Task: determine the biaxial strain in the (010) plane for which the strain normal to the plane of TiTaWMo (Cmm2) equals 1.98 % to within 0.20 %, using PET-OMAD-S calculations in UPET 0.3.1. We may carry out runs at -1.6, -0.8, +0.8 and +1.6 % and at no intermediate or additional settings.

We start at −0.8 % and obtain 0.96 %. So far the result is too low, and a crystal that is stretched in a plane usually gets thinner across it. This points to −1.6 %, where we obtain 1.93 %. That is close enough to the target, so we stop here.